The pressure needed for a chosen lattice parameter a in Pt (fcc)

Target: a lattice parameter a of 3.920 Å for Pt (fcc), with a tolerance of 0.002 Å. We vary the pressure and calculate each case with r2SCAN in VASP. Any run has to use one of 0, 2.5, 5 and 10 GPa. Settings in between are not available.

The first run, at 0 GPa, gives 3.944 Å.

The current value is too high, and pressure usually shortens the lattice parameters. So the next run uses 2.5 GPa. The result is 3.932 Å.

Drawing a line through the last two points puts the target near 5.0 GPa. We take 5 GPa, the closest option, and get 3.921 Å.

3.921 Å at 5 GPa is close enough to 3.920 Å, reached after three runs.